For MgSnPbBr6 (P312), the pressure that gives a mean nearest-neighbour distance of 2.66 Å, within 0.01 Å, is sought with LDA calculations in SIESTA. Available settings for runs: 0, 2, 4, 6 and 8 GPa, and none in between.

The first run, at 0 GPa, gives 2.74 Å. The value so far is too high. Since pressure usually brings the atoms closer together, the next run uses 2 GPa, which gives 2.70 Å. The last two runs, joined by a straight line, point to about 4.0 GPa. 4 GPa is the closest available and gives 2.66 Å. This is within tolerance of the target, 2.66 Å, and the search ends after three runs.